## Selection of crystals of space group I-4 by minimum direct gap

The task is to identify which of 9 crystals of space group I-4 has a minimum direct gap of 3.6 eV, within 0.1 eV. The minimum direct gap is calculated for one candidate at a time with r2SCAN in VASP 6.6.1.

The table below lists the mean nearest-neighbour distance of each candidate, as known from earlier calculations.

```
candidate,mean nearest-neighbour distance (Å)
ScZn2PN4,1.8080
SrCaGaSbO6,2.0835
CdCuAgSiSe4,2.4039
GeSnS4,2.2574
Cd5Te4Se,2.7541
TiSnS4,2.2967
GaInCu2Se4,2.4416
AlAsS4,2.1947
ZrSi4GeN8,1.7640
```

Within crystals of space group I-4, earlier results show a smaller minimum direct gap for most of those with a larger mean nearest-neighbour distance. This serves as a guide in choosing among the candidates.

Starting with GeSnS4, the calculation yields a minimum direct gap of 2.6 eV.

Since the result falls short of the target, the next candidate should have a smaller mean nearest-neighbour distance. This is SrCaGaSbO6 (2.0835 Å), which gives 2.6 eV.

The result lies below the target, so ScZn2PN4 is taken next because of its smaller mean nearest-neighbour distance of 1.8080 Å. It gives 3.6 eV.

The crystal sought has thus been found after three runs.